At which pressure does TiSi2 (Fddd) attain a density of 4.48 g/cm³, within 0.01 g/cm³? PBEsol calculations in the unnamed code address this. We considered exclusively the values 0, 3, 6 and 12 GPa.

At 0 GPa, the initial calculation yields 4.18 g/cm³. The value so far is too low. Since pressure raises the density, the next run uses 6 GPa and gives 4.33 g/cm³. A straight line through the last two runs reaches the target near 12.0 GPa. The nearest available setting, 12 GPa, gives 4.47 g/cm³. Reaching 4.47 g/cm³ at 12 GPa, the calculation meets the target.